Runs in MACE with MACE-MPA-0 are used to find the biaxial strain in the (001) plane at which the mean nearest-neighbour distance of Sc4AlN5 (Immm) comes to 2.198 Å, to within 0.002 Å. No setting other than 0, +1.5, +3 and +4.5 % can be run.

A first run is made at 0 %. It gives 2.188 Å.

So far the result is too low. It is known that stretching a crystal usually moves its atoms apart. The search therefore moves to +1.5 %, which gives 2.199 Å. This is close enough, and the search ends.